We now seek, among 11 crystals of space group Fd-3m that contain oxygen, a crystal with a lattice parameter a of 10.804 Å, allowing 0.090 Å. The lattice parameter a is obtained with r2SCAN in the unnamed plane-wave code for one candidate after another. The table below gives the mean atomic mass of each candidate, which is known beforehand.

```
candidate  mean atomic mass (u)
Ga3O4                     39.02
In2Si2O7                  36.16
GeO2                      34.88
KTe2O6                    43.37
La2Zr2O7                  52.02
Fe3O4                     33.08
TiO2                      26.62
Sn2As2O7                  45.39
Y2Zr2O7                   42.93
RbTe2O6                   48.52
In3O4                     58.35
```

Earlier results for crystals of space group Fd-3m that contain oxygen show that those with a higher mean atomic mass mostly have a larger lattice parameter a. This guides the choice of the next candidate.

For TiO2, the first candidate, the calculation gives a lattice parameter a of 8.345 Å.

Since the value is too low, the next candidate is Sn2As2O7, with a higher mean atomic mass of 45.39 u. Its result is 10.245 Å.

By a linear estimate the target should lie at a mean atomic mass of about 50.91 u. No remaining candidate is closer than La2Zr2O7, at 52.02 u, and its result is 10.814 Å.

With this, the crystal that matches the target of 10.804 Å has been found.